Task: find the biaxial strain in the (100) plane at which the density of AlGa2N3 (Cm) reaches 4.98 g/cm³, within 0.01 g/cm³. Each run calculates the density with MACE-MPA-0 in MACE. Calculations can be run at 0, +1.5, +3 and +4.5 % and at no other settings.

A first run at 0 % yields 5.08 g/cm³. The current value is too high. Since stretching a crystal usually lowers its density, the next run uses +3 %, which gives 4.89 g/cm³. The linear estimate from the last two runs is about +1.6 %. The next run uses the nearest available setting, +1.5 %, and gives 4.98 g/cm³. With this result inside the tolerance, the search for 4.98 g/cm³ is complete.